Finding the pressure that gives Ta2O5 (C2/c) a chosen density

The density of Ta2O5 (C2/c) is to be brought to 9.09 g/cm³, within 0.02 g/cm³, by a suitable choice of pressure. The calculations use vdW-DF-cx in SIESTA 5.4.2. Calculations can be run only at the settings 0, 2, 4 and 6 GPa, so the answer has to be taken from among these values.

At 2 GPa, the first run yields 8.96 g/cm³.

Here the value is too low, and pressure raises the density. This points to 4 GPa as the next setting, which yields 9.10 g/cm³. The target, 9.09 g/cm³, is reached within the tolerance, so the search ends.